# A screen of films with (11-20) faces by surface energy

Which of 13 films with (11-20) faces reaches a surface energy of 0.72 J/m², to within 0.05 J/m²? Candidates are calculated in turn with PET-MAD-S 1.6 in UPET. Earlier calculations give the mean nearest-neighbour distance of each candidate, listed in the table below.

| candidate | crystal structure | film | mean nearest-neighbour distance (Å) |
|---|---|---|---|
| CaZn2As2(11-20) | P-3m1 | 8.4 Å | 2.56 |
| Al5P3N2(11-20) | R3m | 5.4 Å | 2.07 |
| GaInSbP(11-20) | P3m1 | 4.2 Å | 2.43 |
| ScAlN2(11-20) | P-6m2 | 3.5 Å | 1.94 |
| Pb3SeS2(11-20) | P-3m1 | 8.4 Å | 2.76 |
| PdSe(11-20) | NiAs type | 5.7 Å | 2.51 |
| GaInBiSb(11-20) | R3m | 4.5 Å | 2.70 |
| Pb2SeS(11-20) | R-3m | 4.2 Å | 2.74 |
| GaInSbAs(11-20) | P3m1 | 6.4 Å | 2.56 |
| HfTiN2(11-20) | P-6m2 | 7.5 Å | 2.08 |
| MgZnTe2(11-20) | P3m1 | 13.4 Å | 2.66 |
| KSr2AsI2(11-20) | P-6m2 | 6.7 Å | 3.20 |
| Zn2AsI(11-20) | P3m1 | 4.2 Å | 2.42 |

Within films with (11-20) faces, those with a larger mean nearest-neighbour distance have mostly shown a lower surface energy in earlier results, and the selection follows this rule.

Calculation starts with Pb3SeS2(11-20), whose surface energy comes out at 0.28 J/m². The next candidate, CaZn2As2(11-20), has a smaller mean nearest-neighbour distance of 2.56 Å, chosen because the last result was too low. Its result is 0.75 J/m². This crystal is the one sought, which ends the search after two runs.